For Si3Ge5 (Pm), we look for the biaxial strain in the (010) plane that gives a mean nearest-neighbour distance of 2.4166 Å, accepting a deviation of 0.0020 Å. The runs are done with UPET 0.3.1 at the PET-MAD-S 1.6 level. No settings other than -1, 0, +1 and +2 % can be used for a run.

The starting point is 0 %, with a result of 2.3996 Å.

Known from physics: stretching a crystal usually moves its atoms apart. With the current value too low, the search moves to +1 % and obtains 2.4118 Å.

The last step went the right way but not far enough. We go further, to +2 %, and obtain 2.4228 Å.

No available setting meets the tolerance. The target of 2.4166 Å falls between the results for the neighbouring settings +1 % and +2 %, yet both miss it by too much. Closest is +1 %, which gave 2.4118 Å. Interpolating linearly between the two results, the target would be reached at about +1.4 %.